The 10 crystals that contain silicon considered here are calculated one at a time with PBEsol in CP2K 2026.2, until one gives a maximum zone-centre phonon frequency without LO shift of 388.73 cm⁻¹ within 9.00 cm⁻¹.

The following table gives the known mean atomic mass of every candidate.

| candidate | structure | mean atomic mass (u) |
|---|---|---|
| VMoSi | half-Heusler | 58.33 |
| Pt2SiGe | Pmn2_1 | 122.72 |
| TiNiSi2 | P4/mmm | 40.68 |
| SiSnSe | P4/nmm | 75.26 |
| W2SiGe | P-6m2 | 117.10 |
| Si3Ge | R3m | 39.22 |
| NbSiC2 | P3m1 | 36.25 |
| PtSi | Pnma | 111.58 |
| NbSiP | P4/nmm | 50.66 |
| SiGeSe2S2 | C2 | 53.80 |

The choice is guided by earlier results for crystals that contain silicon, in which a higher mean atomic mass is mostly accompanied by a lower maximum zone-centre phonon frequency without LO shift.

1. The first candidate is W2SiGe, with a maximum zone-centre phonon frequency without LO shift of 438.38 cm⁻¹.
2. With the result above the target, Pt2SiGe follows, having a mean atomic mass of 122.72 u, which is higher. Its result is 392.49 cm⁻¹.

That result is within the tolerance, and this crystal is therefore the one sought.